## Locating the biaxial strain in the (001) plane that yields a desired mean nearest-neighbour distance for SiGe (zinc blende)

For SiGe (zinc blende), we vary the biaxial strain in the (001) plane until the mean nearest-neighbour distance matches 2.3932 Å to within 0.0007 Å, calculated with PBEsol in VASP 6.6.1. No setting other than -1.5, -1, -0.5 and 0 % can be sampled.

The first run, at 0 %, gives 2.3984 Å. The value obtained so far is too high. It is known that stretching a crystal usually moves its atoms apart, so the search moves to -0.5 % and obtains 2.3934 Å. This value falls inside the tolerance, which concludes the search.